### Which strain along [001] under uniaxial stress gives Al2Ga2AsP3 (Cm) the wanted band gap

Search for Al2Ga2AsP3 (Cm): at what strain along [001] under uniaxial stress is the band gap equal to 1.89 eV, within 0.01 eV? Each run is an HSE06@PBE calculation in GPAW. The calculations use structures relaxed beforehand with PBE. Runs are available only at 0, +0.5, +1 and +1.5 %.

First run: 0 %, giving 1.99 eV.

The first run used the setting at the end of the range, and its value was too high. Only settings on one side remain. The next run uses +1 % and gives 1.89 eV. That is close enough to 1.89 eV. Search done after two runs.